AlIn2BN4 (I-4): the biaxial strain in the (001) plane required for a given in-plane stress

It was to be found at which biaxial strain in the (001) plane the in-plane stress of AlIn2BN4 (I-4) comes to 2.0 GPa, within 0.5 GPa. For this, calculations were run with PBE+D4 in the unnamed plane-wave code. Calculations are restricted to the settings -2, -1, +1 and +2 %, and no others can be run.

A value of 4.4 GPa was obtained from the first run, at +2 %. The run so far gave a value that is too high, and more stretching needs more tensile stress. This points towards -1 %, which was run next and gave -2.5 GPa. A straight line through the last two results gives about +1.0 % for the target. The nearest available setting is +1 %, which gave 2.3 GPa. The tolerance is met by this value, so the search was concluded.

For reference, the runs are collected in the table below, in order of execution.

| strain (%) | in-plane stress (GPa) |
|---|---|
| 2 | 4.4 |
| -1 | -2.5 |
| 1 | 2.3 |